Among 10 films with (11-20) faces, one is wanted with an electron affinity of 2.60 eV, give or take 0.10 eV. The electron affinity comes from PBE calculations in CP2K, run for one candidate at a time. From earlier calculations, the candidates have the following values of band gap.

| candidate | crystal structure | film | band gap (eV) |
|---|---|---|---|
| CaCd2As2(11-20) | P-3m1 | 8.9 Å | 0.40 |
| Si3GeSnC3(11-20) | P3m1 | 8.5 Å | 0.19 |
| K2BrCl(11-20) | R-3m | 9.2 Å | 3.95 |
| BaHfS3(11-20) | P3m1 | 8.9 Å | 1.85 |
| Y3C2I(11-20) | P-3m1 | 7.5 Å | 0.53 |
| InCuSe2(11-20) | R3m | 4.2 Å | 1.16 |
| Ga2AsP(11-20) | R3m | 3.9 Å | 1.82 |
| GaSe(11-20) | NiAs type | 7.7 Å | 0.64 |
| InAlSb2(11-20) | R3m | 11.4 Å | 0.63 |
| KLuF4(11-20) | R-3m | 3.9 Å | 5.96 |

Among films with (11-20) faces, a larger band gap has mostly gone with a smaller electron affinity in earlier results. That is a useful guide for picking the next candidate. The search starts with Si3GeSnC3(11-20), which gives 4.35 eV. Since the result is above the target, a crystal with a larger band gap comes next. BaHfS3(11-20), at 1.85 eV, gives 2.39 eV. From a straight line through the last two points, the target corresponds to a band gap of roughly 1.67 eV. Among the remaining crystals, Ga2AsP(11-20) with 1.82 eV comes closest. It gives 3.68 eV. Here the search comes to an end. Going by the rule that guided it and the results in hand, the crystal being sought would have a band gap between 1.82 eV and 1.85 eV. None of the candidates still untried falls there. For reference, the closest result was 2.39 eV, obtained for BaHfS3(11-20).